### Searching among crystals of space group P-3m1 for a crystal with a target elastic constant C33

Which of 12 crystals of space group P-3m1 has an elastic constant C33 of 95 GPa, within 10 GPa? The elastic constant C33 is calculated for one candidate at a time with MACE-MPA-0 in MACE.

For each candidate, the table lists the mean nearest-neighbour distance obtained in earlier calculations.

```
candidate  mean nearest-neighbour distance (Å)
SrNbAl2O6                                1.922
Pb3SO2                                   2.715
NbAlTe2                                  2.899
CaGe2Sn2                                 2.883
GdY2N3                                   2.467
Ti4In2CN                                 2.339
Au2PtSnO4                                2.109
MnFe2                                    2.441
VMoSe2                                   2.537
K3IBr2                                   3.411
TaAlN2                                   2.090
TiAg2HgO4                                2.091
```

A guide for the search comes from earlier results for crystals of space group P-3m1. Within this group, a larger mean nearest-neighbour distance mostly goes with a lower elastic constant C33.

The first run is for SrNbAl2O6 and gives 307 GPa.

The value is too high, so the search turns to a larger mean nearest-neighbour distance: GdY2N3, at 2.467 Å, gives 321 GPa.

GdY2N3 takes the value further from the target, not closer, which shows that the mean nearest-neighbour distance is only part of the picture. The search carries on. Because the last result exceeds the target, NbAlTe2 is taken next for its larger mean nearest-neighbour distance of 2.899 Å. Its result is 28 GPa.

A linear estimate from the last two results places the target near a mean nearest-neighbour distance of 2.800 Å. The closest remaining candidate is CaGe2Sn2, with 2.883 Å, which yields 51 GPa.

Since the value is too low, the next crystal should have a smaller mean nearest-neighbour distance. The choice is Pb3SO2, at 2.715 Å, and it yields 98 GPa.

The deviation is within the tolerance. The crystal sought has therefore been found after five runs.